## Selecting among crystals that contain gallium by their band gaps

Which of 13 crystals that contain gallium reaches a band gap of 0.57 eV within 0.10 eV? I address this with PBEsol+D3 calculations in GPAW 26.7.0, one candidate after another.

The following table lists the mean atomic mass of all candidates, which is known beforehand.

```
candidate,mean atomic mass (u)
LaGaO3 (cubic perovskite),51.33
GaInS2 (P-3m1),62.17
AlGaCl6 (C2),38.68
Al2GaP3 (P3m1),36.10
GaAs (rock salt),72.32
GaAs (zinc blende),72.32
Al3GaP4 (P-43m),34.32
AlGa3As2P2 (Cm),55.99
Ga2TeSe (P3m1),86.50
Ga3AsP2 (P3m1),57.67
Ga2TeSe (P-3m1),86.50
AlGa2As2P (Imm2),57.87
GaS (R-3m),50.89
```

For crystals that contain gallium, earlier results indicate that the band gap is mostly smaller where the mean atomic mass is higher. This guides my choice. The first candidate is AlGa2As2P, for which I obtain 1.31 eV. Too high. A crystal with a higher mean atomic mass comes next, namely GaAs (zinc blende) at 72.32 u, which gives 0.51 eV. This crystal is the one sought, as its value is close enough to 0.57 eV to meet the tolerance.